**Finding the thickness of a film with (100) faces that gives YSc2InN4 (I4/mmm) the wanted electron affinity**

Here we search for the thickness of a film with (100) faces that gives YSc2InN4 (I4/mmm) an electron affinity of 2.01 eV, within 0.02 eV. Each run is a calculation with HSEsol in VASP. Keep in mind that the structures were first relaxed with r2SCAN, and only then were the values calculated with another method. One practical point before we go on: calculations can be done only at 4.6, 7, 9.3 and 11.6 Å.

The calculation at 9.3 Å comes first and gives 2.27 eV. That is too high, and one run alone does not tell us which way to go, so we make a second run at 11.6 Å. It gives 2.40 eV. The last step went the wrong way, so the next run is at 7 Å, on the other side. It gives 2.25 eV. We moved in the right direction, but not far enough yet. The next run is at 4.6 Å, and it gives 2.00 eV. We have hit the target of 2.01 eV closely enough, so no more runs are needed. In total the search took four runs.